Using the unnamed code with r2SCAN, runs at several values of the pressure are made until the density of CdS (zinc blende) is within 0.08 g/cm³ of 6.22 g/cm³. Runs are available only at the following settings: -2, -1, 0, 0.9, 2.1, 4.5, 9, 15, 22.5 and 30 GPa.

The search starts at 22.5 GPa, which gives 5.92 g/cm³.

At this point the value is too low. We know that pressure raises the density. Following that, the next choice is 30 GPa, and the result is 6.19 g/cm³. This is close enough to 6.22 g/cm³, so no further runs are needed.